**The pressure at which FeS2 (Pa-3) reaches the entropy at 298 K I was after**

For FeS2 (Pa-3), I searched for the pressure that sets its entropy at 298 K to 16.6 J/(K·mol of atoms), within 0.1 J/(K·mol of atoms), using PBEsol in VASP 6.6.1. The settings available to me were limited to 0, 5, 10, 15 and 20 GPa.

I started at 10 GPa and got 15.2 J/(K·mol of atoms). Too low, but a single run does not show which way the value moves. A second run at 5 GPa gives 15.8 J/(K·mol of atoms). The linear estimate from the last two runs is about -1.7 GPa. The nearest setting I can use is 0 GPa, which gives 16.6 J/(K·mol of atoms). That is close enough to the target of 16.6 J/(K·mol of atoms), so the search ends after three runs.

For completeness, here are all the runs described above, in the order I made them.

```
pressure (GPa)  entropy at 298 K (J/(K·mol of atoms))
10                                               15.2
5                                                15.8
0                                                16.6
```